Cu3SbS4 (I-42m): which biaxial strain in the (100) plane gives a strain normal to the plane of 2.0 %, to within 0.4 %? Calculations with PBEsol in GPAW 26.7.0 should answer this. Possible settings for the runs: -3, -1.5, +1.5 and +3 % only.

Began at +3 % and got -4.0 %. -1.5 % next, because the value is too low and a crystal that is stretched in a plane usually gets thinner across it. Result: 2.0 %. That meets the target of 2.0 % within tolerance. No further runs needed.